Task: find the biaxial strain in the (10-10) plane at which the volume per atom of CaAuAs (P6_3/mmc) reaches 22.7 Å³, within 0.1 Å³. We answer this with PET-OMat-S calculations in UPET 0.3.1. Pick the setting from this list: -1, 0, +1 and +2 %. Other values cannot be run.

Run 1 is at +2 %. We get 23.6 Å³. With +1 % we get 23.3 Å³. We chose this setting because the last value was too high and stretching a crystal usually gives it more volume. A linear estimate from the last two runs gives about -1.0 %. The nearest setting available is -1 %. There we get 22.7 Å³. That meets the target of 22.7 Å³. No more runs are needed.